Which of 10 crystals of three elements has a transverse speed of sound of 2.836 km/s, within 0.080 km/s? Candidates are calculated one at a time with PBE in GPAW.

Earlier calculations give the volume per atom of each candidate:

```
candidate,structure,volume per atom (Å³)
BaSrCl4,Pmmn,31.2
B3P2N,Imm2,9.7
Al2SbP,P-4m2,25.1
AlGa2As3,I-4m2,23.9
BaAlGa,P-6m2,30.5
BaSr3S4,Pm-3m,29.4
LaPt2Sn,P4/mmm,21.9
HfTa3C4,Pm-3m,11.5
ZrAlCu2,Heusler,15.3
TaFeSb,half-Heusler,17.6
```

For crystals of three elements, the transverse speed of sound is mostly lower where the volume per atom is larger, according to earlier results. The next candidate is chosen on this basis.

1. The search starts with B3P2N, whose transverse speed of sound comes out as 7.702 km/s.
2. Too high. A candidate with a larger volume per atom is next, BaSrCl4 (31.2 Å³), which gives 1.928 km/s.
3. From a straight line through the last two runs, the target lies near a volume per atom of 27.8 Å³. BaSr3S4 (29.4 Å³) is nearest among the rest and gives 2.826 km/s.

This is the crystal being looked for. The search ends after three runs.